### Matching a required density of states near the Fermi level within crystals of space group Pm

To find a density of states near the Fermi level of 0.33 states/eV per atom within 0.02 states/eV per atom among 9 crystals of space group Pm, the candidates are calculated one by one with revPBE in SIESTA 5.4.2. Before these calculations, all structures were relaxed with PBEsol. The following table gives the known mean atomic mass of every candidate.

<table>
<tr><th>candidate</th><th>mean atomic mass (u)</th></tr>
<tr><td>Ag3Au3Sn2</td><td>144.0</td></tr>
<tr><td>V3Mn3Si2</td><td>46.7</td></tr>
<tr><td>NiPt3Si4</td><td>94.5</td></tr>
<tr><td>Ni2Pt2Si3Ge</td><td>83.1</td></tr>
<tr><td>Cu3Ag3Sn2</td><td>94.0</td></tr>
<tr><td>Ni3IrSi3Ge</td><td>65.6</td></tr>
<tr><td>Co3Ni3Pt2</td><td>92.9</td></tr>
<tr><td>Ag3Pd3Sn2</td><td>110.0</td></tr>
<tr><td>VNi2Pd3SiGe2</td><td>73.4</td></tr>
</table>

Among crystals of space group Pm, a higher mean atomic mass mostly goes with a smaller value of density of states near the Fermi level, according to earlier results. The search makes use of this.

For Cu3Ag3Sn2, the first candidate, the calculation gives 0.23 states/eV per atom. Because the result is too low, Ni2Pt2Si3Ge is calculated next. Its mean atomic mass of 83.1 u is lower, and it yields 0.34 states/eV per atom. This crystal fulfils the condition, which concludes the search.